Suppose we need AlCo (CsCl type) with a mean nearest-neighbour distance of 2.4333 Å, within 0.0020 Å. Which pressure achieves this? Calculations with r2SCAN in VASP will tell. Calculations are available only at the following settings: 0, 2.5, 5 and 10 GPa.

At 0 GPa, the first result is 2.4432 Å. Recall that pressure usually brings the atoms closer together. The value so far being too high, the next run takes 5 GPa, and the result is 2.4239 Å. Fitting a straight line to the last two results puts the target at roughly 2.6 GPa. Running at 2.5 GPa, the nearest setting, gives 2.4333 Å. Since this result is within the tolerance of the target, no further run is needed.